Out of 11 crystals of space group P4/nmm that contain arsenic, we want the one with a formation energy of -0.6186 eV/atom, within 0.0600 eV/atom. Candidates are calculated in turn with r2SCAN, using the unnamed plane-wave code. Earlier calculations provide the volume per atom for every candidate, listed in the following table.

\begin{tabular}{lr}
\hline
candidate & volume per atom (Å³) \\
\hline
ThAs2 & 24.24 \\
CrWAsO & 17.40 \\
NbSiAs & 16.20 \\
LaFeAsO & 17.21 \\
TaSiAs & 16.09 \\
WSiAs & 15.43 \\
ThAsTe & 27.67 \\
LaMnAsO & 19.23 \\
MoSiAs & 15.37 \\
Lu2BiAs & 30.06 \\
LaFeAsSe & 20.41 \\
\hline
\end{tabular}

The choice follows a trend seen for crystals of space group P4/nmm that contain arsenic. Earlier results show that a larger volume per atom mostly comes with a lower formation energy.

For LaMnAsO, the first candidate, the formation energy is -2.2135 eV/atom.

Since that is too low, we choose MoSiAs, with a smaller volume per atom of 15.37 Å³, and obtain -0.2550 eV/atom.

A straight line through the last two results puts the target at a volume per atom of about 16.09 Å³. The nearest remaining candidate is TaSiAs, at 16.09 Å³, and it gives -0.5493 eV/atom.

Above the target, so a larger volume per atom is next: LaFeAsO with 17.21 Å³. Result: -1.8410 eV/atom.

Drawing a line through the last two points, the target sits near a volume per atom of 16.15 Å³. NbSiAs comes closest with 16.20 Å³ and gives -0.6507 eV/atom.

So this crystal is the one we were looking for.